At which pressure does the mean nearest-neighbour distance of Cd2TeSe (P-6m2) reach 2.8992 Å, within 0.0050 Å? This is answered with PBE calculations in GPAW. Calculations can be carried out only at the following settings: 0, 1.5, 3, 4.5 and 6 GPa.

At 0 GPa, the first run gives 2.9507 Å. At this stage the value is too high. Given that pressure usually brings the atoms closer together, 1.5 GPa is the setting to try next, and it gives 2.9242 Å. Next, a linear estimate through the last two runs gives about 2.9 GPa, so the run is made at 3 GPa, the nearest available. It gives 2.9007 Å. This meets the target of 2.8992 Å within the tolerance, and no further runs are needed after three runs.